## Biaxial strain in the (0001) plane required for a given maximum zone-centre phonon frequency without LO shift of Al2SbAs (P3m1)

At what biaxial strain in the (0001) plane does Al2SbAs (P3m1) have a maximum zone-centre phonon frequency without LO shift of 358.52 cm⁻¹, within 0.90 cm⁻¹? Calculations with PBEsol in VASP 6.6.1 answer this. Calculations are available only at the following settings: -2, -1, 0, +1 and +2 %.

The first run, at 0 %, gives 354.23 cm⁻¹. This is too low. A single run does not show which way to go, so a second run is made at +2 %. It gives 345.63 cm⁻¹.

On a straight line through the previous two results the target falls at about -1.0 %. Running at -1 %, the nearest setting, gives 358.94 cm⁻¹. That result meets the target of 358.52 cm⁻¹ within the tolerance, so no further runs are needed.